# The volume per atom of Be2PtRu (P4/mmm) as a function of pressure

Calculations with PBEsol, performed in VASP 6.6.1, are used to determine the pressure at which the volume per atom of Be2PtRu (P4/mmm) equals 10.66 Å³ to within 0.02 Å³. Within this study, a crystal can be evaluated at 0, 2, 4, 6 and 8 GPa only.

Starting at 0 GPa, one obtains 10.80 Å³.

So far the value is too high. It is known that pressure lowers the volume per atom. The search therefore moves to 4 GPa, and the result is 10.63 Å³.

The target is bracketed by the runs at 0 GPa and 4 GPa. A run at 2 GPa, between these settings, returns 10.71 Å³.

The search ends without a setting that satisfies the tolerance. Between the neighbouring settings 2 GPa and 4 GPa the result passes the target of 10.66 Å³, but neither is close enough. The best available is 4 GPa, at 10.63 Å³. Linear interpolation places the target at about 3.3 GPa.